### The strain along [001] under uniaxial stress needed for a given volume per atom of Ba2CuTeO2 (P4/mmm)

This section finds the strain along [001] under uniaxial stress at which the volume per atom of Ba2CuTeO2 (P4/mmm) comes to 22.850 Å³, within 0.010 Å³, using calculations with PBE in VASP. Calculations are available only at -0.5, 0, +0.5 and +1 %.

Starting at 0 %, the result is 22.923 Å³.

The value found up to this point is too high. Stretching a crystal usually gives it more volume, so the search moves to -0.5 %, where the result is 22.845 Å³. This meets the target of 22.850 Å³ within the tolerance, which ends the search.